Calculations with PBE in VASP 6.6.1 are used to determine the biaxial strain in its plane at which Sb2TeSe2 (single layer) reaches a maximum zone-centre phonon frequency without LO shift of 186.14 cm⁻¹, allowing a deviation of 1.00 cm⁻¹. Calculations are available only at 0, +1.5, +3 and +4.5 %, so the answer can be given only in terms of these settings.

At 0 %, the initial run produces 189.77 cm⁻¹. With the first run at one end of the range producing a value that was too high, only settings lying on one side were left to examine. Of these, +3 % came next, and the result was 176.33 cm⁻¹. From a straight line through the last two results, the target should be reached at about +0.8 %, and the run at the nearest available setting, +1.5 %, yields 182.92 cm⁻¹. Since the target of 186.14 cm⁻¹ falls between the results at 0 % and +1.5 %, two adjacent settings, and neither is within the tolerance, the search concludes without a match. The nearer of the two is +1.5 %, which gave 182.92 cm⁻¹, and a linear interpolation suggests that the target would be reached near +0.8 %.